### Finding the pressure that gives HfW2N3 (P2/m) a target volume per atom

At what pressure does the volume per atom of HfW2N3 (P2/m) come to 10.42 Å³, within 0.02 Å³? To find out, we ran PBE calculations in VASP at several settings. The calculations can only be carried out at 0, 2.5, 5 and 10 GPa, so the answer has to come from among these settings.

The search begins at 0 GPa, where the value is 10.74 Å³. Our current value is too high. Physics points the way here: pressure lowers the volume per atom. Following that, we moved to 5 GPa and obtained 10.57 Å³. Drawing a straight line through the last two results puts the target near 9.4 GPa, so we run at 10 GPa, the closest setting available, and get 10.42 Å³. This meets the tolerance, and the search is finished.